The exercise asked which of 12 crystals that contain tungsten had a mean nearest-neighbour distance of 2.45 Å, within 0.03 Å. The mean nearest-neighbour distance was calculated with PET-OMAD-S in UPET, one candidate at a time. The table below listed the candidates with their mean atomic mass, which was known before the search began.

| candidate | mean atomic mass (u) |
|---|---|
| Nb2WMo2 (R-3m) | 112.31 |
| Ti2Pd3WGe3 (Amm2) | 90.75 |
| WTeO6 (Fm-3m) | 50.93 |
| WO2 (rutile) | 71.95 |
| WO2 (P4_2/mnm) | 71.95 |
| TiW2SnS8 (C2/m) | 65.89 |
| WPbSe4 (I4_1/a) | 117.82 |
| TaAl6W (P4/mmm) | 65.84 |
| Pt3WSi4 (Pm) | 110.18 |
| WMo (P2_1/m) | 139.90 |
| TaW2Mo (F-43m) | 161.15 |
| NaW2O6 (Fm-3m) | 54.07 |

Among crystals that contain tungsten, earlier results showed that the mean nearest-neighbour distance was mostly larger where the mean atomic mass was higher. The search followed this trend. We began with NaW2O6 and obtained 2.01 Å. The value lay below the target, so the search moved to a higher mean atomic mass. For Pt3WSi4, with 110.18 u, the calculation gave 2.45 Å. The result was within the tolerance of the target, which identified this crystal as the one sought.